The question for this entry: at which biaxial strain in the (001) plane does the volume per atom of InNi2Sn (Heusler) reach 15.95 Å³, within 0.02 Å³? We answer it with PBE calculations in VASP. Only -2, -1, 0, +1 and +2 % are available as settings for a run.

Our first setting is +1 %. It gives 16.05 Å³. The value so far is too high. Since stretching a crystal usually gives it more volume, the next setting to try is 0 %, which gives 15.94 Å³. The result lies within the tolerance, and we stop the search at this point.